Using PBE in GPAW, we search for the biaxial strain in the (001) plane at which the density of W2Si3Ge (Cm) lies within 0.03 g/cm³ of 10.64 g/cm³. The setting cannot be varied freely here, because results can be obtained at -3.6, -2.4, -1.2 and 0 % and at no other values.

The first run, at 0 %, gives 10.27 g/cm³. So far the value is too low. Since stretching a crystal usually lowers its density, the next setting should lie on the side that corrects this, and we therefore try -2.4 %, which gives 10.65 g/cm³. That is close enough to 10.64 g/cm³ to meet the tolerance, and the search is therefore finished.